### Finding the biaxial strain in the (0001) plane that gives GePbP2 (P3m1) the volume per atom we want

We want to find the biaxial strain in the (0001) plane at which GePbP2 (P3m1) has a volume per atom of 26.582 Å³, give or take 0.080 Å³. To get there, we run r2SCAN+D3(BJ) in VASP. The runs are limited to -3.6, -2.4, -1.2 and 0 %, with nothing in between.

Starting at 0 %, we get 27.162 Å³. So far the result is too high. The physics helps here: stretching a crystal usually gives it more volume. Following that, we pick -1.2 %, which comes out at 26.614 Å³. That lands inside the tolerance around the target of 26.582 Å³, so we stop.